At which strain along [11-20] under uniaxial stress does the density of CoCu (WC type) come to 9.337 g/cm³, within 0.004 g/cm³? Calculations with PBEsol in Quantum ESPRESSO answer this. Runs are possible at -1, 0, +1 and +2 % only.

A first run at 0 % returns 9.361 g/cm³.

The current value is too high. It is known that stretching a crystal usually lowers its density. This points the search to +1 %, and the run there gives 9.334 g/cm³.

This meets the target of 9.337 g/cm³ within the tolerance, so no further run follows.